Task: pick out, from 11 crystals that contain gallium, one with a maximum zone-centre phonon frequency without LO shift of 224.4 cm⁻¹ (within 20.0 cm⁻¹). The maximum zone-centre phonon frequency without LO shift comes from MACE-MPA-0 runs in MACE, one crystal per run. Earlier calculations give the bulk modulus of each candidate. They are listed below.

| candidate | bulk modulus (GPa) |
|---|---|
| Cs2GaAuI6 (P4/mmm) | 17.33 |
| YGaN2 (Cm) | 103.80 |
| GaInSbAs (Pmm2) | 47.31 |
| Ga4InN5 (I-4) | 146.88 |
| GaInAsN (R3m) | 73.18 |
| Ga5In3N8 (Pm) | 127.18 |
| Ga5As4P (I-4m2) | 68.68 |
| Ga5AsP2N2 (I-4m2) | 76.89 |
| Ga3In5Pt4 (P-43m) | 84.17 |
| GaP (R-3m) | 84.26 |
| Al3Ga2AsP4 (R3m) | 87.93 |

We use a rule from earlier results for crystals that contain gallium. A higher bulk modulus usually comes with a higher maximum zone-centre phonon frequency without LO shift. This guides the choice.

We begin with Ga5In3N8. It gives 642.3 cm⁻¹. That is too high. So we pick a crystal with a lower bulk modulus: GaInSbAs, whose bulk modulus is 47.31 GPa. It gives 212.4 cm⁻¹. So this crystal is the one sought. We stop here.